The question for this part of the work was at what biaxial strain in the (0001) plane the band gap of Pt2SnS6 (P-31m) comes to 1.289 eV, within 0.040 eV. We answered it with GLLB-SC calculations in GPAW. The geometries entering these calculations come from an earlier relaxation with PBE+D3(BJ). The calculations could only be carried out at -2, -1, 0, +1 and +2 %, so the answer has to be read from these settings.

At 0 %, the first calculation returned 1.380 eV. Since the value was above the target and one run alone gave no indication of direction, we tried +1 % next and obtained 1.166 eV. The settings 0 % and +1 % are neighbours, and the target of 1.289 eV lies between their results, yet both miss it by more than the tolerance allows. The closest result came from 0 %, at 1.380 eV, and a linear interpolation suggests the target would be reached at about +0.4 %.